The question for MgHgPb2As4 (I-4) is at which share of Pb replaced by Ge its lattice parameter b reaches 11.6909 Å, within 0.0600 Å. We answer it with PET-OMat-S calculations in UPET. The setup allows runs at 0, 25, 50, 75 and 100 % only, and nothing in between.

The search begins at 0 %, with a result of 12.5774 Å. The first run already used the setting at the end of the range, and its value came out too high. Only settings on one side remain, so the next run used 50 %, which gave 12.0166 Å. A straight line through the last two runs reaches the target at about 79 %. The nearest setting available is 75 %, and it gives 11.7305 Å. The value is within the tolerance, and we stopped the search at this point, after three runs in total.